At which biaxial strain in the (001) plane does Ga5InN6 (Cm) reach a density of 5.950 g/cm³, within 0.020 g/cm³? This is determined by calculations with PET-OMat-S in UPET. Calculations are available only at -2, -1, 0, +1 and +2 %.

A first calculation at 0 % gives 6.092 g/cm³. Value so far: too high. Physically, stretching a crystal usually lowers its density. The search therefore moves to +2 %, with the result 5.938 g/cm³.

This value meets the target within the tolerance, and the search is finished after two runs. The interpolated setting for exactly 5.950 g/cm³ is about +1.84 %.